A substitution energy of 2.7 eV, with a tolerance of 0.2 eV, is to be found among 12 antimony-doped crystals. Each candidate is calculated separately with PBEsol in VASP. Earlier calculations provide distance to the site's neighbours for all candidates, as summarised below.

\begin{tabular}{lrrr}
\hline
candidate & crystal structure & defect & mean distance to neighbours (Å) \\
\hline
PtBi & NiAs type & Sb-doped, cell of 32 atoms & 2.765 \\
Si3Sn & R3m & Sb-doped, cell of 28 atoms & 2.713 \\
GeFe2O4 & spinel & Sb-doped, cell of 28 atoms & 2.059 \\
CdPb3Te4 & R-3m & Sb-doped, cell of 32 atoms & 3.079 \\
Si2SnN4 & Pm & Sb-doped, cell of 28 atoms & 2.038 \\
SrSiO3 & cubic perovskite & Sb-doped, cell of 40 atoms & 2.022 \\
CoSi2 & fluorite & Sb-doped, cell of 24 atoms & 2.399 \\
Be2Si2As3P & Pm & Sb-doped, cell of 32 atoms & 2.625 \\
Ga5As4P & R3m & Sb-doped, cell of 30 atoms & 2.583 \\
Cs2AgBiBr6 & Fm-3m & Sb-doped, cell of 40 atoms & 2.792 \\
Si3Ge3N8 & P31c & Sb-doped, cell of 28 atoms & 2.042 \\
C & diamond & Sb-doped, +0.5\% biaxial strain in the (111) plane, cell of 32 atoms & 1.918 \\
\hline
\end{tabular}

The choice was guided by a trend seen in earlier results for antimony-doped crystals: a larger distance to the site's neighbours mostly comes with a lower substitution energy.

The first candidate is Sb-doped GeFe2O4, for which a substitution energy of 1.8 eV is obtained.

To bring the result up, Sb-doped SrSiO3 was tried, having a smaller distance to the site's neighbours of 2.022 Å. It gives 5.6 eV.

The value is too high. A candidate with a larger distance to the site's neighbours, Sb-doped Si3Ge3N8 at 2.042 Å, was calculated next and yields 3.8 eV.

The search is concluded without a match. Based on the results so far and the selection rule used, the sought crystal should have a distance to the site's neighbours between 2.042 Å and 2.059 Å, but none of the untried candidates falls in that range. The closest result, 1.8 eV, was obtained for Sb-doped GeFe2O4.